Which of 13 crystals of space group I-4 has a band gap of 3.249 eV, within 0.200 eV? We answer this by calculating the band gap of one candidate after another with HSE06@PBE in GPAW 26.7.0. The calculations start from structures previously relaxed with r2SCAN. For each candidate, the mean atomic mass is available in advance, as listed below.

```
candidate   mean atomic mass (u)
SrCaNbGaO6                    39
GaInCdSe4                     88
Hf2SiGeO8                     49
In2HgS4                       80
SiGeSn2O8                     39
AlGaCdS4                      48
BaSrHfSnO6                    62
Ga2CdSe4                      81
Al2HgS4                       55
In2CdS4                       67
AlAsO4                        28
GaInHgTe4                    128
AlGaAg2S4                     55
```

For crystals of space group I-4, earlier results indicate that the band gap is mostly smaller where the mean atomic mass is higher. This trend guides the search.

The calculation begins with AlGaCdS4 and yields 3.475 eV. This is above the target, so a crystal with a higher mean atomic mass is next: Al2HgS4, with 55 u. It gives 3.130 eV. It is the crystal that was looked for, and the search ends here.